## Which of the films that contain oxygen has the desired electron affinity?

Here, 9 films that contain oxygen are candidates for an electron affinity of 3.38 eV, with a tolerance of 0.10 eV. Their electron affinities are calculated singly with PBEsol, run in CP2K, until one fits. The crystal structures used here had previously been relaxed with PBE. Previous calculations have established the band gap of all the candidates, which are summarised in the table below.

| candidate | crystal structure | film | band gap (eV) |
|---|---|---|---|
| In2O3(10-11) | R-3c | 6.9 Å | 1.551 |
| Sr2TiSnO6(100) | I4/m | 5.7 Å | 2.944 |
| SiGeO4(010) | Cc | 8.9 Å | 1.260 |
| Lu2O3(0001) | P-3m1 | 5.8 Å | 3.264 |
| HfTiO4(010) | Pc | 15.0 Å | 2.862 |
| SnSiO4(010) | Cmmm | 13.0 Å | 1.388 |
| Ba2HfO4(001) | I4/mmm | 6.8 Å | 2.702 |
| YAlO3(11-20) | R-3c | 8.0 Å | 3.790 |
| MgTi2O5(001) | Cmcm | 10.1 Å | 2.140 |

Earlier results for films that contain oxygen show that those with a larger band gap mostly have a smaller electron affinity, and this guides the choice among the candidates.

Beginning with Ba2HfO4(001), the electron affinity is found to be 0.94 eV.

The last result lies below the target, which points to a crystal with a smaller band gap. SnSiO4(010), at 1.388 eV, produces 5.90 eV.

The target should lie near a band gap of 2.056 eV, by a straight line through the last two results. MgTi2O5(001) has 2.140 eV, the nearest value left. The calculation gives 4.14 eV.

No crystal emerged from this search. According to the results and the rule that steered it, the crystal in question ought to have a band gap of between 2.140 eV and 2.702 eV, but none of the candidates still untried lies there. The nearest value, 4.14 eV, belonged to MgTi2O5(001).